For ScBO3 (R-3c), I searched for the biaxial strain in the (11-20) plane that sets its mean nearest-neighbour distance to 1.5327 Å, within 0.0010 Å, using CHGNet 0.3.0 in the chgnet package. The settings available to me were limited to -2, -1, 0, +1 and +2 %.

My first run, at +1 %, gives 1.5411 Å. So far the value was too high. It is well established that stretching a crystal usually moves its atoms apart, so the next setting to try was 0 %, and it gave 1.5402 Å. Still not there, although the trend is right. A step further, to -1 %, gives 1.5350 Å. I moved the right way but fell short, so next came -2 %, which gives 1.5300 Å. The search finishes without a match. The target of 1.5327 Å falls between the results for the neighbouring settings -2 % and -1 %, yet both miss it by more than the tolerance. I would pick -1 %, at 1.5350 Å, as the closest, and a straight line between the two results crosses the target at roughly -1.5 %.